We looked for the share of Ru replaced by Ir at which the density of Ru (hcp) comes to 22.25 g/cm³, give or take 0.50 g/cm³. All runs were done with vdW-DF-C09 in SIESTA 5.4.2. Keep in mind that results exist only at 0, 25, 50, 75 and 100 %.

The first run, at 50 %, gives 17.69 g/cm³. That is too low, and one run doesn't show which way to go, so a second run follows at 25 %. It gives 15.14 g/cm³. The last two points, joined by a straight line, hit the target at about 95 %. At 100 %, the nearest setting on offer, the result is 22.39 g/cm³. That is within the tolerance, so the search stops here.